The question addressed is at which pressure the maximum atomic spin moment of V2MnO6 (C2/m) comes to 3.95 μB, within 0.01 μB. It is answered with PBE calculations in GPAW 26.7.0. Runs are possible only at the following settings: 0, 4, 8, 12 and 16 GPa.

The search is started at 4 GPa, where 4.07 μB is obtained.

The value lies above the target. To establish the direction, a further run is made at 0 GPa, which gives 4.12 μB.

A straight-line estimate through the last two points gives about 13.6 GPa. The nearest available setting is 12 GPa, and it yields 3.94 μB.

With this, 3.95 μB is reached within the tolerance, and no further setting is tried.